At which biaxial strain in the (0001) plane does the volume per atom of NbN (WC type) come to 10.4 Å³, within 0.1 Å³? We settle this by calculations with PBE in Quantum ESPRESSO 7.5. Calculations are available only at the following settings: -4.5, -3, -1.5 and 0 %.

The search opens with a run at -4.5 %, which gives 10.1 Å³. With the result too low, we can rely on a simple physical fact: stretching a crystal usually gives it more volume. The setting that this suggests next is -3 %, and it gives 10.4 Å³. The result lies within the tolerance of the target value, so no further runs are needed.